The question was at which pressure the density of ZnAu2GeS4 (I-42m) would reach 6.91 g/cm³, within 0.02 g/cm³, and we answered it with PBEsol calculations in VASP 6.6.1. Only the settings 0, 1.5, 3, 4.5 and 6 GPa are admissible for the calculations.

To begin with we ran at 0 GPa, and the result was 6.61 g/cm³. Since pressure raises the density, and our value was too low, we went to 1.5 GPa next. It came out at 6.74 g/cm³. The linear estimate from the last two runs put the target at about 3.5 GPa, so we went to 3 GPa, the nearest available setting. That gave 6.85 g/cm³. Joining the last two results with a straight line pointed to about 3.8 GPa for the target. The run at 4.5 GPa, the nearest available setting, gave 6.96 g/cm³. We ran out of settings without a match. The neighbouring settings 3 GPa and 4.5 GPa bracketed 6.91 g/cm³, yet both results missed the tolerance. Of the two, 4.5 GPa came closest, at 6.96 g/cm³. Drawing a straight line between them put the target at roughly 3.8 GPa.